This section describes a search among 9 crystals that contain aluminium for a volume per atom of 14.05 Å³, within a tolerance of 0.70 Å³. Each candidate was calculated in turn with PBEsol as implemented in the unnamed code.

The following table gives the known mean atomic mass of each candidate.

| candidate | mean atomic mass (u) |
|---|---|
| TaAl2 (I4/mmm) | 78.30 |
| CaAlGaSe4 (I-4) | 64.67 |
| AlIn3N4 (Pm) | 53.43 |
| AlGaO3 (R3c) | 28.94 |
| AlGaBi2 (P3m1) | 128.67 |
| BaAlGe (P-6m2) | 78.98 |
| Al2GaInN4 (I-4) | 36.82 |
| Al2CoB6 (R-3m) | 19.75 |
| AlGa5N6 (P3m1) | 38.30 |

Earlier results for crystals that contain aluminium show that those with a higher mean atomic mass mostly have a larger volume per atom. We use this to guide the choice of candidates.

The first candidate is Al2CoB6, whose volume per atom comes out as 8.13 Å³. The result falls short of the target, which points to a crystal with a higher mean atomic mass. For Al2GaInN4, with 36.82 u, the value is 11.79 Å³. From the last two results, a straight line suggests a mean atomic mass of about 47.36 u. The nearest candidate still available is AlIn3N4, with 53.43 u, and its result is 14.09 Å³. That matches the target of 14.05 Å³, so this is the crystal sought, found after three runs.